## The pressure at which ZrHfSiO6 (P2) reaches the wanted lattice parameter a

The lattice parameter a of ZrHfSiO6 (P2) should come to 5.673 Å, within 0.003 Å. I searched for the pressure that does this, using PET-MAD-S 1.6 in UPET. The calculations can only be done at 0, 0.5, 1, 1.5 and 2 GPa, so those are the values to pick from.

The first run, at 2 GPa, gave 5.633 Å. The value so far is too low. We know that pressure usually shortens the lattice parameters. So I tried 1 GPa next. It gives 5.660 Å. From the last two runs, a linear estimate gives roughly 0.52 GPa. So I ran 0.5 GPa, the nearest setting. That gave 5.673 Å. This lies within the tolerance of the target. The search took three runs.